The biaxial strain in the (100) plane at which ScPb2SbO6 (P4/mmm) reaches a target band gap

The aim was to find the biaxial strain in the (100) plane that brings the band gap of ScPb2SbO6 (P4/mmm) to 2.355 eV, within 0.010 eV. The calculations used optB88-vdW in VASP 6.6.1. The calculations used structures that had previously been relaxed with r2SCAN. The accessible settings are restricted to 0, +1.2, +2.4 and +3.6 %.

We started at +3.6 % and obtained 2.071 eV. Starting at the limit of the range, the first run gave too low a value. The remaining settings all lie on one side of it. Of these, +1.2 % comes next. Its run gives 2.264 eV. Drawing a straight line through the last two results gives about +0.1 % for the target. The closest setting available, 0 %, gave 2.356 eV. This lies within the tolerance of the target value. No further runs are needed.